**Which biaxial strain in the (100) plane gives SiGeN2O (P2_1) the wanted density**

This search finds the biaxial strain in the (100) plane that gives SiGeN2O (P2_1) a density of 3.92 g/cm³, within 0.01 g/cm³. Each run is an LDA calculation in Quantum ESPRESSO. No setting other than -2, -1, 0, +1 and +2 % can be run.

At 0 %, the first run yields 3.80 g/cm³. It is known that stretching a crystal usually lowers its density. The value so far is too low, so the search continues with -2 %, which yields 3.92 g/cm³. The result lies close enough to 3.92 g/cm³, within the tolerance, and the search is complete.